**A wanted in-plane stress for AlP (zinc blende): finding the right biaxial strain in the (001) plane**

At which biaxial strain in the (001) plane does the in-plane stress of AlP (zinc blende) come to −2.156 GPa, within 0.200 GPa? This is found out here by a series of calculations with PBE, carried out in GPAW. Calculations can be run only at the following settings: -1.6, -0.8, +0.8 and +1.6 %.

The search is started at −0.8 %, where −1.040 GPa is obtained. The result obtained so far is too high. This can be corrected by using the fact that more stretching needs more tensile stress. On that basis −1.6 % is chosen, giving −2.131 GPa. The required accuracy has been reached, and the search is finished with two runs.